## Search over share of Sn replaced by Pb for a target Poisson's ratio of CoSn2 (I4/mcm)

Target: a Poisson's ratio of 0.298 for CoSn2 (I4/mcm), within 0.002. Parameter: share of Sn replaced by Pb. Method: PBEsol in the unnamed plane-wave code. Permitted settings for the runs: 25, 50, 75 and 100 %.

A first calculation at 25 % yields 0.288. Starting from an end setting gave a result that is too low. The search therefore proceeds in the one direction left open, to 50 %, where the result is 0.299. The deviation from the target is within the tolerance, which ends the search. For exactly 0.298, interpolation between the runs gives a setting of about 47.7 %.